At which biaxial strain in the (100) plane does the volume per atom of AlW2Mo3 (Pm) reach 15.73 Å³, within 0.03 Å³? PBEsol calculations in CP2K answer this. Only -1, 0, +1 and +2 % are available as settings for the runs.

The run at 0 % comes first and returns 15.36 Å³. The current result is too low. Because stretching a crystal usually gives it more volume, the step goes to +1 %. It gives 15.55 Å³.

A straight line through the last two results points to roughly +1.9 %. We take +2 %, the nearest setting available, and get 15.74 Å³. The result is close enough to 15.73 Å³, and the search ends here.